## Lattice parameter a across crystals of space group P31m that contain sulfur: a search for a target value

Which of 12 crystals of space group P31m that contain sulfur has a lattice parameter a of 7.0098 Å, within 0.0300 Å? We calculate the lattice parameter a candidate by candidate with PET-OMAD-S in UPET.

We start from the mean atomic mass, which is known for all candidates:

| candidate | mean atomic mass (u) |
|---|---|
| Zn3Hg3TeSe2S3 | 98.3 |
| Cd6Te2SeS3 | 92.1 |
| Mg3Zn2CdSe3S3 | 54.1 |
| MgZn5Te3S3 | 69.2 |
| Zn6Te2SeS3 | 68.6 |
| Cd3Hg3Te2SeS3 | 114.1 |
| Na2LiGa3Se3S3 | 49.6 |
| MgZn3Cd2Se3S3 | 64.9 |
| Zn6Te5S | 88.5 |
| Hg3Pb3TeSe2S3 | 133.8 |
| Cd6SeS5 | 76.1 |
| Zn6TeS5 | 56.7 |

The choice follows a trend seen in earlier results for crystals of space group P31m that contain sulfur. Those with a higher mean atomic mass mostly also have a larger lattice parameter a.

Candidate one is Zn6Te2SeS3, which yields 6.8919 Å.

The result lies below the target. We move to a higher mean atomic mass and choose MgZn5Te3S3 (69.2 u), which yields 7.0363 Å.

The value meets the target of 7.0098 Å within the tolerance, so this crystal is the one we want.